The goal is a crystal with an ionisation energy of 5.856 eV, within 0.030 eV, from among 10 sheets that contain hafnium. Each candidate is computed separately using PBE in GPAW 26.7.0 with local orbitals. All structures had been relaxed with PBEsol before these calculations.

Earlier calculations give the band gap for every candidate. The values are as follows.

| candidate | band gap (eV) |
|---|---|
| Zr2Hf2Se3S5 | 0.6 |
| ZrHf2Se4S2 | 0.5 |
| ZrHf2Se2S4 | 0.7 |
| ZrHf2SeS5 | 0.8 |
| ZrHfS4 | 1.0 |
| Zr2Hf2Se5S3 | 0.5 |
| ZrHf2Se6 | 0.3 |
| ZrHf2S6 | 1.0 |
| Hf2Se3S | 0.4 |
| ZrHfSeS3 | 0.7 |

In earlier results for sheets that contain hafnium, the band gap and the ionisation energy mostly rise together: a larger band gap comes with a higher ionisation energy. The search uses this.

ZrHfSeS3 is calculated first and gives an ionisation energy of 5.997 eV. Since the value is too high, the search moves to a smaller band gap. Zr2Hf2Se3S5, with 0.6 eV, gives 5.844 eV. This crystal is the one sought, and the search ends.